WSi2 (I4/mmm): setting the mean nearest-neighbour distance with the biaxial strain in the (001) plane

Using AM05 in SIESTA 5.4.2, we look for the biaxial strain in the (001) plane that brings the mean nearest-neighbour distance of WSi2 (I4/mmm) to 2.571 Å, with a tolerance of 0.002 Å. The available settings are limited to -2.25, -1.5, -0.75 and 0 %.

The first calculation is done at 0 %. It comes out at 2.600 Å.
Our current value is too high, and stretching a crystal usually moves its atoms apart. The search therefore moves to -1.5 %, which gives 2.582 Å.
From a straight line through the previous two runs, the estimate is about -2.42 %. The next run is at -2.25 %, as near to it as we can get, giving 2.570 Å.
The result falls within the tolerance, so the search is finished after three runs.